Thickness of a film with (001) faces required for a given work function of SrSi2 (P4_332)

The question is which thickness of a film with (001) faces gives SrSi2 (P4_332) a work function of 3.317 eV, allowing 0.010 eV. It is settled by r2SCAN calculations in VASP. Of all possible settings, only 4.9, 6.5, 8.1 and 9.7 Å are covered by calculations.

The search begins at 8.1 Å, with a result of 3.583 eV. This is too high. A single run does not show which way to go, so a second run is made at 9.7 Å. It gives 3.585 eV. Since the result moved the wrong way, 6.5 Å, on the opposite side, is tried next and gives 3.401 eV. Moving further in the same direction, to 4.9 Å, gives 3.313 eV. With that, the result lies within the tolerance, and the search stops after four runs.

For reference, the runs appear here in the order in which they were made.

```json
[
  {"thickness (Å)": 8.1, "work function (eV)": 3.583},
  {"thickness (Å)": 9.7, "work function (eV)": 3.585},
  {"thickness (Å)": 6.5, "work function (eV)": 3.401},
  {"thickness (Å)": 4.9, "work function (eV)": 3.313}
]
```